At which thickness of a film with (101) faces does the density of states near the Fermi level of Ta2Co (I4/mcm) reach 1.258 states/eV per atom, within 0.010 states/eV per atom? Calculations with PBE in SIESTA 5.4.2 answer this. The settings open to calculation are 3.9, 5.8, 7.7 and 9.7 Å, and no others.

A first run at 7.7 Å yields 1.131 states/eV per atom. This is too low, and one run does not show which way to go. A second run at 5.8 Å gives 1.261 states/eV per atom. This is within the tolerance. The search is complete after two runs.